Our goal is a crystal with a band gap of 2.223 eV, within 0.200 eV, chosen from 11 crystals of space group I4/mcm that contain oxygen. The calculations use r2SCAN in GPAW, and we run them for one candidate at a time.

Here are the candidates together with their formation energies, taken from earlier calculations.

```
candidate  formation energy (eV/atom)
SrPbO3                        -1.9134
SrRuO3                        -2.0409
SrZrO3                        -3.5961
RuPbO3                        -1.1198
CdTiO3                        -2.4501
SrSnO3                        -2.4813
SrTiO3                        -3.4360
CaTiO3                        -3.4079
CaRuO3                        -2.0155
HfPbO3                        -2.7402
SrHfO3                        -3.6390
```

Among crystals of space group I4/mcm that contain oxygen, a higher formation energy mostly goes together with a smaller band gap, as earlier results show. This gives us a useful hint for choosing the next candidate. First we take SrHfO3, for which the band gap is 4.664 eV. To bring the value down, a crystal with a higher formation energy is needed. CdTiO3, with a formation energy of -2.4501 eV/atom, gives 2.329 eV. That is within the tolerance, which means we have found the crystal we wanted.